Task: find the strain along [100] under uniaxial stress at which Ba2TaBiO6 (C2/m) has a density of 8.06 g/cm³, give or take 0.01 g/cm³. Each run uses PET-MAD-S 1.6 in UPET 0.3.1. Calculations can be run at -1, 0, +1 and +2 %, and at no other setting.

Run one, at 0 %, returns 8.02 g/cm³. The current value is too low. It is known that stretching a crystal usually lowers its density. This points towards -1 %, which gives 8.06 g/cm³. This is within the tolerance, so the search ends.